## A survey of crystals that contain tantalum for a target formation energy

There are 14 crystals that contain tantalum to choose from, and the aim is a formation energy of -0.6757 eV/atom, within 0.1000 eV/atom. Each candidate's formation energy is computed separately at the r2SCAN level in VASP 6.6.1.

The mean nearest-neighbour distance of every candidate is already known from previous calculations. The values are as follows.

```
candidate          structure  mean nearest-neighbour distance (Å)
BaTaO3      cubic perovskite                                 2.22
ScTaO4                  P2/c                                 1.96
YTaGe2                Pmc2_1                                 2.69
LiTaO3                P4/mbm                                 2.05
TiTaSi2Ge2                C2                                 2.58
TaWMo2N4                Amm2                                 2.18
TaNb3As2N2              Pmm2                                 2.40
TaWMo                   Fmm2                                 2.73
BaSrScTaO6             F-43m                                 2.18
Ta3MoO6                   R3                                 2.09
HfTaSi                P3_212                                 2.79
TaNb3N4                 Imm2                                 2.22
TaNb5N6                 P3m1                                 1.97
TaNb2W3                   P1                                 2.75
```

Which candidate to try is decided with reference to crystals that contain tantalum, for which earlier work shows that a larger mean nearest-neighbour distance is mostly accompanied by a higher formation energy.

We begin with TaNb5N6, which gives -0.9475 eV/atom.

To raise the result, a candidate with a larger mean nearest-neighbour distance is needed, and LiTaO3 (2.05 Å) is calculated next, giving -2.8706 eV/atom.

Against expectation, LiTaO3 lies further from the target than before, which shows that the mean nearest-neighbour distance alone does not decide the outcome. We proceed with the search. Being too low, the result points towards a larger mean nearest-neighbour distance. The choice falls on TiTaSi2Ge2 (2.58 Å), which gives -0.3641 eV/atom.

As the result exceeds the target, the next candidate should have a smaller mean nearest-neighbour distance. BaTaO3, with 2.22 Å, yields -3.1369 eV/atom.

The value lies below the target, and TaNb3As2N2, whose mean nearest-neighbour distance of 2.40 Å is larger, is tried next. The result is -0.7184 eV/atom.

The target of -0.6757 eV/atom is matched to within the tolerance, and the search among the crystals stops here.